### Which biaxial strain in the (111) plane gives AlCo (P2_13) the right mean nearest-neighbour distance

Here we're looking for the biaxial strain in the (111) plane that gives AlCo (P2_13) a mean nearest-neighbour distance of 2.389 Å, within 0.002 Å. The calculations are done with PBEsol in VASP 6.6.1. Keep in mind that the choices are 0, +1.5, +3 and +4.5 %. We can't do a run at any other setting.

First try: 0 %, which gives 2.360 Å. So far the result is too low. The physics helps here: stretching a crystal usually moves its atoms apart. Following that, we pick +3 %, which comes out at 2.389 Å. This result meets the target within the tolerance, and with two runs made, we're finished.